# The effective hole mass of crystals of space group R3m that contain selenium: a targeted search

The aim is to find, among 15 crystals of space group R3m that contain selenium, a crystal whose effective hole mass is 0.11 mₑ to within 0.02 mₑ. Candidates were calculated one after another using PBEsol in Quantum ESPRESSO 7.5.

For each candidate, the band gap has already been calculated. These values are collected below.

```
candidate,band gap (eV)
GePb4Te4Se,0.427
VCu3SeS3,0.962
Zn3Be2SeS4,2.698
ZnSe,1.249
Zn4Te3Se,0.640
Mg4CdSe2S3,2.113
CdPb3Se3S,0.344
Tl3BiSe3,0.621
MgZn3Cd3Se7,0.751
Mg3HgTe3Se,0.756
Pb5Se4S,0.536
MnCdTeSe,0.327
NbCu3Te3Se,0.802
Zn3CdSeS3,1.418
ZnPbSe2,0.500
```

The selection is guided by earlier results for crystals of space group R3m that contain selenium: in these, a larger band gap mostly goes with a larger effective hole mass.

A first calculation on ZnSe yields 0.23 mₑ. The value lies above the target. MgZn3Cd3Se7, whose band gap is smaller at 0.751 eV, is therefore calculated next and gives 0.23 mₑ. The next candidate is MnCdTeSe, selected for its smaller band gap of 0.327 eV, since the previous value was too high. Its result is 0.12 mₑ. This crystal meets the target within the tolerance and is the one sought.